The task is to identify which of 11 films that contain oxygen has an electron affinity of 2.394 eV within 0.100 eV. Candidates are calculated one after another with revPBE, using Quantum ESPRESSO. The structures used here were obtained from a previous relaxation with PBEsol.

The band gap of each candidate, known from earlier calculations, is listed in the following table.

```
candidate       crystal structure    film  band gap (eV)
YVO4(110)                I4_1/amd  10.1 Å          2.828
ZnCdO2(010)                Pmc2_1  18.0 Å          0.376
HfTiO4(001)               P-42_1m  18.5 Å          2.497
In2O3(0001)                  R-3c   7.3 Å          1.774
Ta2O5(010)                   Pmmn  19.5 Å          1.034
LaTaO4(110)                  C2/m   7.7 Å          4.325
SiO2(001)                  rutile   6.7 Å          2.456
HfO2(100)                P4_2/nmc   5.3 Å          2.515
AlHO2(010)                   Pnma   7.1 Å          4.036
ZrTiPb2O6(010)               Amm2  16.0 Å          2.551
Bi2SeO2(101)               I4/mmm  11.1 Å          1.443
```

Earlier results for films that contain oxygen show that those with a larger band gap mostly have a smaller electron affinity. This was used to guide the choice of candidates.

Starting with ZnCdO2(010), a value of 4.987 eV is obtained.

As the value exceeds the target, a candidate with a larger band gap is chosen, namely YVO4(110) (2.828 eV), which yields 4.589 eV.

With the result above the target, LaTaO4(110) is selected next for its larger band gap of 4.325 eV. This yields 1.697 eV.

Based on a straight line through the last two values, the target lies at a band gap of approximately 3.964 eV. The closest candidate not yet calculated is AlHO2(010), at 4.036 eV, and its result is 2.327 eV.

This is within the tolerance of the target, 2.394 eV, and this crystal is therefore identified as the one sought. The search ended after four runs.